## Target volume per atom for Si4PbC5 (R3m): search over share of Si replaced by Ge

Goal: a volume per atom of 13.02 Å³ for Si4PbC5 (R3m), within 0.05 Å³, by varying the share of Si replaced by Ge. All runs use GFN1-xTB in tblite. Only the settings 0, 25, 50, 75 and 100 % are available for runs.

Run 1 at 100 %: 13.27 Å³. The value from the first run, made at an end of the range, is too high. The settings left all lie on one side. The next run uses 50 % and yields 12.76 Å³. The last two runs give a linear estimate of about 75 %, so the next run is at 75 %, the nearest available setting. It gives 13.00 Å³. This is within the tolerance, so the search ends.